Out of 15 crystals that contain molybdenum, which one comes to a density of 8.526 g/cm³, within 0.400 g/cm³? We check the candidates one after another with PBE in VASP 6.6.1. Each candidate's mean atomic mass is known in advance, as the table shows:

| candidate | structure | mean atomic mass (u) |
|---|---|---|
| ZrTi2MoSi4 | Pm | 49.4 |
| WMoN2 | P4/mmm | 77.0 |
| TaCo3Ir3Mo | Pm | 128.8 |
| ZrHfTi2Mo2N6 | Pm | 53.4 |
| TaMo2 | I4/mmm | 124.3 |
| Mo3Sb7 | Im-3m | 114.0 |
| TaMoC2 | P-3m1 | 75.2 |
| NbNiWMo | F-43m | 107.8 |
| WMo6 | C2/m | 108.5 |
| CsScMo2O8 | P-3m1 | 41.5 |
| ScNbVMo | Pm | 71.2 |
| TiAlCoMo | Pmmm | 57.4 |
| W2MoTeO12 | P1 | 49.0 |
| WMoS6 | P4mm | 59.0 |
| LaMgTlMoO6 | F-43m | 56.0 |

Previous results give us a rule of thumb for crystals that contain molybdenum. When their mean atomic mass is higher, their density is mostly higher too, and this guides the choice. Our first calculation, for TaMoC2, gives 11.205 g/cm³. That is too high, so the next pick has a lower mean atomic mass: ZrHfTi2Mo2N6, at 53.4 u. It gives 8.340 g/cm³. This is the crystal we were looking for.